I search 13 crystals of three elements for an effective electron mass of 1.49 mₑ ± 0.06 mₑ, calculating one candidate after another with rVV10 in VASP. The geometries come from an earlier relaxation with r2SCAN. The table below lists the minimum direct gap of every candidate, taken from earlier calculations.

| candidate | minimum direct gap (eV) |
|---|---|
| ZrHfO4 (Pc) | 3.9 |
| ZrHfO4 (I4_1/a) | 4.4 |
| Ga2InP3 (I-4m2) | 1.0 |
| Zn2SeS (P3m1) | 1.2 |
| Li7NbO6 (R3) | 4.1 |
| TiCdN2 (P3m1) | 0.6 |
| TiZnN2 (P3m1) | 1.3 |
| Mg4As2Se (P-6m2) | 0.6 |
| ZrSnO3 (P4mm) | 2.1 |
| Li7SbO6 (R3) | 3.9 |
| TiNiGe (half-Heusler) | 1.3 |
| Li7BiO6 (R3) | 2.3 |
| ScGaO3 (Cm) | 2.8 |

Earlier results for crystals of three elements show that those with a larger minimum direct gap mostly have a larger effective electron mass. I use this to guide the choice.

I start with Li7BiO6, which gives 0.72 mₑ. Too low. I pick ZrHfO4 (Pc), with a larger minimum direct gap of 3.9 eV, and get 1.53 mₑ. That puts it within the tolerance of the target, so this is the crystal sought, found after two runs.